The question is which of 9 crystals that contain gallium reaches an effective hole mass of 0.336 mₑ within 0.020 mₑ. Each candidate gets its own GLLB-SC calculation in GPAW. The geometries come from an earlier relaxation with HSE06.

For reference, here is the minimum direct gap of every candidate from earlier calculations.

```
candidate          minimum direct gap (eV)
GaCd2CuS4 (I-42m)                     2.03
GaBAsP (R3m)                          1.59
GaCuS2 (I-42d)                        2.18
AgGaS2 (P3m1)                         2.10
Al3GaP4 (Amm2)                        2.74
GaCuTe2 (I-42d)                       0.95
GaAgO2 (R-3m)                         2.82
GaN (zinc blende)                     3.00
GaInP2 (P3m1)                         1.16
```

I rely on a trend seen in earlier results for crystals that contain gallium: those with a larger minimum direct gap mostly have a larger effective hole mass. The first candidate is GaCuTe2, and its effective hole mass comes out as 0.166 mₑ. Too low, so I move to a larger minimum direct gap and pick GaBAsP (1.59 eV). The result is 0.227 mₑ. Going by a straight line through the last two results, the target lies near a minimum direct gap of 2.73 eV. The closest remaining candidate is Al3GaP4, at 2.74 eV, which gives 0.345 mₑ. This crystal meets the target within the tolerance, and I stopped after three runs.